For WMoO6 (Amm2), the aim was to find the biaxial strain in the (001) plane at which the strain normal to the plane came to −1.38 %, to within 0.20 %. This was done by calculations with PBEsol, using VASP. Only the settings -1.6, -0.8, +0.8 and +1.6 % were open to calculation.

Starting at +0.8 %, the calculation gave −0.78 %. Because a crystal that is stretched in a plane usually gets thinner across it, and the value up to this point was too high, +1.6 % was taken as the next setting. It yielded −1.50 %. With this value inside the tolerance, the search was complete after two runs. Exactly −1.38 % would have required a setting of about +1.467 %, as interpolated between the runs.